**ThGa2 (P6/mmm): adjusting biaxial strain in the (0001) plane to reach a set mean nearest-neighbour distance**

We looked for the biaxial strain in the (0001) plane at which ThGa2 (P6/mmm) has a mean nearest-neighbour distance of 2.660 Å, to within 0.003 Å, using LDA in VASP. Only the settings -1.5, -0.75, 0, +0.75 and +1.5 % were available for the runs.

We started at 0 %, which gave 2.674 Å. Because stretching a crystal usually moves its atoms apart and the last result was too high, the next setting followed directly: −1.5 %. Its run gave 2.648 Å. A linear estimate from the last two runs gave about −0.81 %. At −0.75 %, the nearest available setting, the result was 2.661 Å. This was close enough to 2.660 Å, which ended the search after three runs.